We search for the pressure that brings the mean nearest-neighbour distance of TiPt (CsCl type) to 2.720 Å within 0.002 Å, using PBEsol in GPAW. Runs are available at 0, 3, 6 and 9 GPa and at no other setting.

The search begins at 3 GPa, which gives 2.708 Å.

The value so far is too low. Since pressure usually brings the atoms closer together, the search moves to 0 GPa, which gives 2.720 Å.

This falls inside the tolerance, and no further run is needed.